Search among nitrogen interstitials for a specified value of the defect formation energy

Which of 14 nitrogen interstitials has a defect formation energy of 1.510 eV, to within 0.300 eV, is determined by calculating one candidate after another with PET-MAD-S 1.6 in UPET. For each candidate, the maximum shift of a host atom has been obtained in earlier calculations. These values are collected in the table below.

```
candidate  crystal structure                            defect  max. shift of a host atom (Å)
Zr                       hcp  N interstitial, cell of 37 atoms                            0.0
WSi2                  I4/mmm  N interstitial, cell of 28 atoms                            0.2
Ga5Pd                 I4/mcm  N interstitial, cell of 25 atoms                            0.5
SrPd2            cubic Laves  N interstitial, cell of 25 atoms                            0.4
Nb                       bcc  N interstitial, cell of 33 atoms                            0.4
Ta4N5                   I4/m  N interstitial, cell of 37 atoms                            0.7
ZrB2                  P6/mmm  N interstitial, cell of 25 atoms                            0.4
Hf2AlN              P6_3/mmc  N interstitial, cell of 33 atoms                            0.1
ZrNbN2                 P-6m2  N interstitial, cell of 37 atoms                            0.6
TiIrO4                  Cmmm  N interstitial, cell of 25 atoms                            0.9
LiIn               CsCl type  N interstitial, cell of 33 atoms                            0.4
TaNbC2                 P-3m1  N interstitial, cell of 33 atoms                            0.5
TaSi2                 P6_222  N interstitial, cell of 28 atoms                            0.3
ZrTiN2                  R-3m  N interstitial, cell of 29 atoms                            0.7
```

The choice of the next candidate was guided by earlier results for nitrogen interstitials, according to which the defect formation energy mostly rises with the maximum shift of a host atom.

The calculation for the N interstitial in Hf2AlN, chosen as the first candidate, gives -1.017 eV. This result is too low, so a crystal with a larger maximum shift of a host atom is taken next: the N interstitial in TaSi2, with a maximum shift of a host atom of 0.3 Å. It gives 1.450 eV. This crystal is thus the one sought, and no further candidates were calculated. In total, two runs were made.